For CoCl2 (single layer), we search for the strain along a shortest lattice vector under uniaxial stress at which the mean nearest-neighbour distance equals 2.4078 Å within 0.0010 Å. All runs use PBE in Quantum ESPRESSO. The set of possible settings consists of 0, +1, +2 and +4 % and nothing in between.

We begin with +1 %. The result is 2.4299 Å.

That is too high, and one run does not show which way to go, so we try +4 %. It gives 2.4082 Å.

The result meets the target 2.4078 Å within the tolerance, and we stop here after two runs.